# Search over share of Si replaced by Ge for a target lattice parameter a in SiSnC2 (R3m)

We have been determining, by calculation with PBE in VASP 6.6.1, which share of Si replaced by Ge gives SiSnC2 (R3m) a lattice parameter a of 3.3786 Å to within 0.0040 Å. The set of settings we were able to run comprises 0, 33.3, 66.7 and 100 % and nothing else.

A first run at 0 % yielded 3.3484 Å. Since the first result was too low and had come from a setting at the edge of the range, every remaining candidate lay on a single side of it. The search moved to 33.3 %, and this run gave 3.3771 Å. The result matches the target of 3.3786 Å within the tolerance, and with two runs made the search was finished.